# Finding a target maximum atomic spin moment among crystals of space group Cmmm that contain nickel

We look for a crystal with a maximum atomic spin moment of 2.571 μB within 0.060 μB among 13 crystals of space group Cmmm that contain nickel. Each candidate gets its own PBEsol calculation in SIESTA.

For each candidate, the table gives the density of states near the Fermi level known from earlier calculations.

```
candidate    DOS within 0.2 eV of the Fermi level (states/eV per atom)
FeNiF4                                                             0.7
MnNi5                                                              1.2
Co2NiPt3                                                           1.1
Fe3Co2Ni                                                           0.9
Fe2CoNi2Pt3                                                        0.6
CoNi3                                                              1.4
MnFe2Ni2Pt3                                                        0.9
Mn3Co2Ni                                                           0.8
Fe4Co5Ni                                                           1.0
ZrHfCo4Ni4                                                         1.0
Fe2Ni2PdPt3                                                        0.8
Fe2Ni2Pt3Rh                                                        0.8
Fe2Ni2N                                                            1.1
```

Among crystals of space group Cmmm that contain nickel, a higher density of states near the Fermi level mostly goes with a smaller maximum atomic spin moment, according to earlier results. This guides our choice of candidates.

1. The search begins with MnFe2Ni2Pt3 and obtains 3.176 μB.
2. We need a higher density of states near the Fermi level and take Co2NiPt3, with 1.1 states/eV per atom. It returns 1.867 μB.
3. Too low, so we turn to a lower density of states near the Fermi level and pick Fe4Co5Ni (1.0 states/eV per atom). The result is 2.571 μB.

This meets the target 2.571 μB, so this crystal is the one we look for. The search ends after three runs.